Calculations at the r2SCAN level in the unnamed code are used here to find, one by one, which of 11 films that contain chromium has a density of states near the Fermi level of 0.458 states/eV per atom, within 0.020 states/eV per atom. Each candidate's mean nearest-neighbour distance, taken from earlier calculations, appears in the following table.

| candidate | crystal structure | film | mean nearest-neighbour distance (Å) |
|---|---|---|---|
| TiCrC2(11-20) | R-3m | 7.3 Å | 1.97 |
| Cr2N(10-10) | P-31m | 8.2 Å | 1.87 |
| CrAg2O2(10-10) | – | 10 Å, Ag at the surface | 2.04 |
| VCrAs2(010) | Pmc2_1 | 6.2 Å | 2.35 |
| HfCr2(10-10) | P6_3/mmc | 13.0 Å | 2.53 |
| Cr2CuAg3O4(10-10) | – | 10 Å, Cu at the surface | 2.01 |
| CrAl(100) | P4/nmm | 11.9 Å | 2.44 |
| Cr2Ag3AuO4(10-10) | – | 10 Å, Au at the surface | 2.04 |
| Sr2CrO4(001) | I4/mmm | 6.3 Å | 2.11 |
| Y4CrNi3(001) | – | 11 Å, Cr at the surface | 2.69 |
| Ti2CrN3(010) | Immm | 8.3 Å | 2.04 |

For films that contain chromium, earlier results indicate that density of states near the Fermi level is mostly higher where mean nearest-neighbour distance is larger. The search uses this to pick candidates. For the first candidate, CrAg2O2(10-10), the density of states near the Fermi level comes out at 0.253 states/eV per atom. Since the result is too low, VCrAs2(010) is chosen next for its larger mean nearest-neighbour distance of 2.35 Å, and it gives 0.811 states/eV per atom. Next, Sr2CrO4(001) is chosen, since its mean nearest-neighbour distance of 2.11 Å lies nearest to the 2.15 Å given by a straight line through the last two results. It gives 0.450 states/eV per atom. Here the result is within the tolerance around the target 0.458 states/eV per atom, so this is the crystal sought.